This entry identifies which of 14 crystals of three elements has a volume per atom of 11.4 Å³, within 0.7 Å³. It calculates the volume per atom for one candidate at a time with PBE in the unnamed code. For every candidate, the mean atomic mass is already known and appears in the table.

```json
[
  {"candidate": "LaHfO", "structure": "P-6m2", "mean atomic mass (u)": 111.1},
  {"candidate": "Ga2Ge2O3", "structure": "Cmm2", "mean atomic mass (u)": 47.5},
  {"candidate": "AlCd2O", "structure": "Cmmm", "mean atomic mass (u)": 67.0},
  {"candidate": "Sr2FeCl", "structure": "R-3m", "mean atomic mass (u)": 66.6},
  {"candidate": "CaGeH4", "structure": "P4/nbm", "mean atomic mass (u)": 19.5},
  {"candidate": "Ga4SbAs3", "structure": "P-43m", "mean atomic mass (u)": 78.2},
  {"candidate": "Lu2SiBr2", "structure": "P4mm", "mean atomic mass (u)": 107.6},
  {"candidate": "Al4Co3Ni", "structure": "P4/mmm", "mean atomic mass (u)": 42.9},
  {"candidate": "ScSnSe3", "structure": "cubic perovskite", "mean atomic mass (u)": 80.1},
  {"candidate": "CaLi2Sc2", "structure": "P4/mmm", "mean atomic mass (u)": 28.8},
  {"candidate": "TaCoS3", "structure": "cubic perovskite", "mean atomic mass (u)": 67.2},
  {"candidate": "VAl4N5", "structure": "P-1", "mean atomic mass (u)": 22.9},
  {"candidate": "BaAuS", "structure": "Cmcm", "mean atomic mass (u)": 122.1},
  {"candidate": "CoPdO2", "structure": "R-3m", "mean atomic mass (u)": 49.3}
]
```

Earlier results for crystals of three elements show that those with a higher mean atomic mass mostly have a larger volume per atom. This guides the choice of candidates. The first candidate is Ga2Ge2O3. Its volume per atom is 14.7 Å³. That is too high, so the next candidate has a lower mean atomic mass: Al4Co3Ni, with a mean atomic mass of 42.9 u. It gives 11.8 Å³. The search ends here, after two runs, with this crystal as the answer.